At which strain along [0001] under uniaxial stress does the minimum direct gap of AlN (P6_3/mmc) reach 3.341 eV, within 0.020 eV? We answer this with PBEsol calculations in GPAW. Keep in mind that the structures were not relaxed with the same method: the relaxation was done with PBE. The available settings are -2.4, -1.2, 0, +1.2 and +2.4 %, and no others can be used for a run.

The starting run at +1.2 % comes out at 3.163 eV. The value is below the target, but one run does not show the direction. So we try -1.2 %, which gives 3.343 eV. With this, we are within the tolerance of the target, and no further runs are needed. An interpolation between the runs puts exactly 3.341 eV at roughly -1.17 %.